**Ba2VBiN4 (P4mm): adjusting pressure to reach a chosen lattice parameter a**

We want to find the pressure at which the lattice parameter a of Ba2VBiN4 (P4mm) reaches 3.9703 Å, within 0.0060 Å. To answer this, we run calculations with PBEsol in VASP 6.6.1. For this question, the available settings are 0, 4, 8 and 16 GPa, and we cannot compute any values in between.

At 4 GPa, our first run yields 3.9954 Å. The current value is too high, and pressure usually shortens the lattice parameters. The next setting is therefore 16 GPa. It returns 3.9093 Å. A straight line through the last two runs reaches the target at about 7.5 GPa. The nearest available setting is 8 GPa, which gives 3.9664 Å. The search stops here, with three runs in total, because this value matches 3.9703 Å closely enough.